Calculations with PBE in SIESTA 5.4.2 are used to determine the strain along [001] under uniaxial stress at which Sc3GaInN5 (I4mm) has a transverse strain of 0.287 %, within 0.030 %. Because the runs were restricted to -1, -0.5, +0.5 and +1 %, intermediate settings are not considered here.

The search begins at +1 %, where the result is -0.273 %. It is known that a crystal that is stretched in one direction usually shrinks across it. With the current value too low, the search therefore continues at +0.5 %, where the result is -0.137 %.

A straight line through the last two runs reaches the target at about -1.06 %. The nearest available setting is -1 %, which gives 0.295 %. With this value inside the tolerance, no further runs are needed.